Among 10 crystals of space group Amm2, we look for a Young's modulus of 42 GPa within 6 GPa. Candidates are run one after another, with PET-OMat-S in UPET.

Earlier calculations provide the following values of volume per atom for the candidates.

| candidate | volume per atom (Å³) |
|---|---|
| Fe3Ni5Pt8 | 13.2 |
| TiWSi4 | 14.2 |
| Ni3Pd2IrSi3 | 12.7 |
| Co3Cu3Sb2 | 13.6 |
| TiAl3CoNiRh2 | 13.2 |
| Cd4TeSe2S | 30.5 |
| Cd2Hg2TeSeS2 | 29.9 |
| Cu5RhMo2 | 13.2 |
| CoCu | 11.3 |
| Fe2SbAs | 15.8 |

Earlier results for crystals of space group Amm2 show that a larger volume per atom mostly goes with a lower Young's modulus. This guides the choice. We calculate Fe3Ni5Pt8 first and get 265 GPa. This is too high, so we pick a crystal with a larger volume per atom: Cd4TeSe2S, at 30.5 Å³. It gives 39 GPa. This is the crystal we wanted. We stop here.